Selection of films with (11-20) faces by electron affinity

Which of 10 films with (11-20) faces has an electron affinity of 3.941 eV, within a tolerance of 0.080 eV? To answer this, the electron affinity is computed for each candidate in turn with PBEsol in SIESTA. The atomic positions and cell shapes were taken from earlier relaxations carried out with PBE.

For each candidate the band gap is known from prior calculations, as set out below.

```
candidate          crystal structure    film  band gap (eV)
BeTe(11-20)                 wurtzite  12.0 Å           2.44
Mg4TeSe3(11-20)                  R3m   8.7 Å           2.40
CdSnS3(11-20)                    R-3  13.2 Å           0.80
Ga2PN(11-20)                    P3m1   5.3 Å           0.98
ZnSnN2(11-20)                    R3m   8.5 Å           0.15
Al5As4P(11-20)                   R3m   6.0 Å           0.26
Al2PN(11-20)                     R3m   6.9 Å           1.32
Zn4CdSeS4(11-20)                 R3m   3.9 Å           2.95
HgAs2O6(11-20)                 P-31m   9.9 Å           1.81
Ga2In3AsP4(11-20)                R3m   6.2 Å           0.58
```

In films with (11-20) faces, a larger band gap has usually been associated with a smaller electron affinity. This observation, limited to films with (11-20) faces, guides the order in which candidates are examined.

The initial candidate, BeTe(11-20), gives a value of 3.037 eV.

Because this value is below the target, the next calculation concerns Al2PN(11-20), whose band gap is smaller, at 1.32 eV. It returns 3.887 eV.

This crystal is therefore the one sought, and the search concludes.